**Selecting among crystals that contain cobalt by formation energy**

The question is which of 14 crystals that contain cobalt has a formation energy of -0.206 eV/atom, within 0.020 eV/atom. The formation energy is calculated with PET-OMat-S in UPET 0.3.1, one candidate at a time.

Values of the mean nearest-neighbour distance, known from earlier calculations, are given for each candidate in the table below.

```
candidate,structure,mean nearest-neighbour distance (Å)
CoRu5Si2Ge,Amm2,2.358
Mn2CoSi,F-43m,2.438
Al3Co,R-3m,2.545
MnCoCu5Pd,Pmm2,2.543
Al4CoCu,R-3m,2.439
CoNiSi,P3m1,2.327
Fe3Co10Pt,P3m1,2.472
CoNiRuSi6,P3m1,2.338
Mn3Co3Ge2,Amm2,2.518
CaZrCo10,P6/mmm,2.476
Co3Sn2,R-3m,2.585
Co3SiGe,P3m1,2.321
CrFeCo2P2,P-62m,2.227
FeCo,P2/c,2.443
```

Within crystals that contain cobalt, those with a larger mean nearest-neighbour distance have mostly shown a higher formation energy in earlier results, and the selection follows this rule.

First, Co3Sn2 is calculated, giving a formation energy of -0.006 eV/atom.

The value is too high, which points to a smaller mean nearest-neighbour distance. The next candidate, CaZrCo10 at 2.476 Å, gives -0.007 eV/atom.

The next candidate, CoRu5Si2Ge, has a smaller mean nearest-neighbour distance of 2.358 Å, chosen because the last result was too high. Its result is -0.199 eV/atom.

The target of -0.206 eV/atom is met by CoRu5Si2Ge, at -0.199 eV/atom, after three runs.